The biaxial strain in the (0001) plane at which ZnBeO2 (P3m1) reaches a given in-plane stress

At what biaxial strain in the (0001) plane does the in-plane stress of ZnBeO2 (P3m1) come to -1.92 GPa, within 0.40 GPa? This is answered by calculations with PET-MAD-S 1.6, carried out in UPET. The data set contains runs for -1.5, -0.75, +0.75 and +1.5 %, and for no other settings.

Starting at +0.75 %, the calculation gives 2.05 GPa.

The value so far is too high. Since more stretching needs more tensile stress, the next run uses -0.75 %, which gives -2.13 GPa.

Since this falls within the tolerance, the search is complete.